This run series determines the share of Hf replaced by Nb at which the lattice parameter a of HfC (rock salt) reaches 4.5243 Å, within 0.0080 Å. Each run is a PET-OMAD-S calculation in UPET 0.3.1. Runs are possible only at the following settings: 0, 25, 50, 75 and 100 %.

At 100 %, the first run gives 4.4520 Å.

An extreme setting was used first. Its result is too low. This leaves the settings on one side only. The workflow selects 75 % from them and obtains 4.4869 Å.

The linear estimate through the two latest points is 48 %. Rounded to an available setting, this is 50 %. The calculation there gives 4.5236 Å.

The result matches the target of 4.5243 Å within the tolerance. No further runs are needed.